### KZnF3 (cubic perovskite): finding the right isotropic strain for a target volume per atom

At which isotropic strain does the volume per atom of KZnF3 (cubic perovskite) come to 13.04 Å³, give or take 0.06 Å³? We answer this with PBEsol runs in the unnamed code. The available settings are limited to -3, -2.4, -0.6 and 0 %, and the answer must be sought among these.

First run at 0 %: 13.31 Å³. With the value too high and knowing that a stretched lattice has more volume per atom, we step over to -0.6 %. That run gives 13.07 Å³. Close enough to 13.04 Å³, so we're done.